We looked for a Debye temperature of 302 K, within 20 K, among 13 crystals that contain aluminium. One candidate at a time was calculated with SevenNet-l3i5 in SevenNet 0.13.0.

Previous calculations give the volume per atom of all candidates. They are summarised in the table that follows.

\begin{tabular}{lr}
\hline
candidate & volume per atom (Å³) \\
\hline
AlGaIn2S6 (R3) & 20.496 \\
CaScAl4 (Pmma) & 19.763 \\
CaLiAlCu (F-43m) & 18.106 \\
ScAl3O6 (Cm) & 10.574 \\
Al3NiRu (I4mm) & 13.375 \\
AlInFe2Co4 (P4/nmm) & 12.477 \\
Ta2Al3C4 (P6\_3/mmc) & 11.342 \\
HfNbAlC (P3m1) & 15.750 \\
TaAlPb2O6 (P4/mmm) & 12.589 \\
AlNiAg (R3m) & 15.313 \\
Al5InSb2As4 (Pmm2) & 26.785 \\
Sc2AlGaN4 (Pm) & 12.800 \\
VAl6GaO12 (R3) & 9.177 \\
\hline
\end{tabular}

For crystals that contain aluminium, earlier results indicate that the Debye temperature is mostly lower where the volume per atom is larger. The choice of candidates follows this trend.

The first candidate was VAl6GaO12, with a Debye temperature of 809 K. The value was too high. The next candidate, Al5InSb2As4, has a larger volume per atom of 26.785 Å³, and it gave 272 K. Since the value was below the target, we chose a crystal with a smaller volume per atom. The choice was AlGaIn2S6, at 20.496 Å³, which gave 298 K. It is therefore the crystal that was looked for. The search required three runs.